This search looks for the share of I replaced by Br that brings the lattice parameter a of BiI (C2/m) to 14.539 Å. A deviation of up to 0.050 Å is accepted. All runs use PBE+D3(BJ) in the unnamed plane-wave code. The set of possible settings was limited to 0, 25, 50, 75 and 100 %.

We begin at 25 %. The result is 14.292 Å.
The target is higher than this. A second point at 0 % is taken to find the direction. It returns 14.557 Å.
The result is within the tolerance. No further runs are needed.